The question is at which biaxial strain in the (100) plane the density of CrN (I4/mmm) reaches 6.26 g/cm³, within 0.01 g/cm³. I answered it with MACE-MPA-0 calculations in MACE 0.3.16. The settings available are -2.4, -1.2, 0, +1.2 and +2.4 %. No other values can be run.

Starting at 0 %, the run gives 6.33 g/cm³. At this point the result is too high. The physics helps here: stretching a crystal usually lowers its density. So +2.4 % is the sensible next step, and it returns 6.18 g/cm³. The linear estimate through the last two runs is about +1.1 %. Running the nearest setting, +1.2 %, gives 6.26 g/cm³. That meets the target within the tolerance, and the search ends here.

All of the runs discussed so far, in the sequence they were performed:

| strain (%) | density (g/cm³) |
|---|---|
| 0 | 6.33 |
| 2.4 | 6.18 |
| 1.2 | 6.26 |